This experiment determines, with MACE-MPA-0 in MACE, the biaxial strain in the (100) plane at which Ti2NbAl5Co4 (Pm) has a mean nearest-neighbour distance within 0.002 Å of 2.535 Å. The protocol allows calculations at -2.25, -1.5, -0.75 and 0 % and at no intermediate or further settings.

At 0 % the first result is 2.555 Å.

The current result is too high. It is known that stretching a crystal usually moves its atoms apart, so the search moves to -1.5 %, where the value is 2.536 Å. The result agrees with the target of 2.535 Å to within the tolerance, so the search is complete after two runs.